We want to find the biaxial strain in the (0001) plane at which La2O3 (P-3m1) has a band gap of 3.778 eV, give or take 0.002 eV. To do so, we run calculations with PBEsol in Elk. The atomic positions and cell shapes come from an earlier relaxation with PBE, a different method from the one used for the values themselves. The calculations can only be carried out at a fixed set of settings, namely -0.5, 0, +0.5 and +1 %.

A first calculation at +1 % yields 3.675 eV. The first run already used a setting at one end of the available range, and its result came out too low. That leaves only settings on one side to try, so the next run uses 0 %. It gives 3.773 eV.

The last step went the right way but not far enough, so the next run is at -0.5 %, further on. It gives 3.779 eV. The value now falls within the accepted range around the target, so the search is complete after three runs.

The following table gathers the runs from the account above, from first to last.

| strain (%) | band gap (eV) |
|---|---|
| 1 | 3.675 |
| 0 | 3.773 |
| -0.5 | 3.779 |